For Zn2GeSnO6 (R3), the pressure is sought at which the mean nearest-neighbour distance amounts to 1.9035 Å, with a tolerance of 0.0020 Å. Calculations with rigid-ion Morse in LAMMPS serve to find it. The settings open to calculation are restricted to 0, 4, 8, 12 and 16 GPa.

The search is begun at 8 GPa, where 1.9111 Å is obtained.

The value obtained so far is too high. Since pressure usually brings the atoms closer together, the next run is made at 16 GPa, which gives 1.8941 Å.

A straight line drawn through the last two points meets the target at about 11.6 GPa. The next run is carried out at the nearest available setting, 12 GPa, with the result 1.9023 Å.

With this result the target of 1.9035 Å is reached within the tolerance, and the search is ended.